## Finding the pressure that gives CuAg2Sn (Pmm2) a chosen lattice parameter c

We look for the pressure at which CuAg2Sn (Pmm2) has a lattice parameter c of 5.0776 Å, within 0.0100 Å, using PBE in VASP 6.6.1. The set of possible settings is limited to 0, 5, 10, 15 and 20 GPa.

Starting at 15 GPa, we get 4.8703 Å. Because pressure usually shortens the lattice parameters, a value that is too low calls for 5 GPa next. This run gives 4.9904 Å. A linear estimate from the last two runs puts the target near -2.3 GPa. We run at 0 GPa, the closest setting available, and get 5.0739 Å. That is close enough to the target of 5.0776 Å, and the search stops.